We used SevenNet with SevenNet-l3i5 to work out which biaxial strain in its plane gave WTeSe (single layer) a mean nearest-neighbour distance of 2.638 Å, allowing 0.001 Å either way. Only the settings 0, +0.8, +1.6 and +2.4 % are admissible for the calculations.

Our first try was at +0.8 %, which came out at 2.627 Å. At this point the value was too low. We knew that stretching a crystal usually moves its atoms apart, so we moved to +1.6 %, which gave 2.632 Å.

From the last two runs, a linear estimate gave about +2.56 %. We could not run exactly there, so we took +2.4 % and got 2.638 Å. That was within the tolerance, so we stopped there.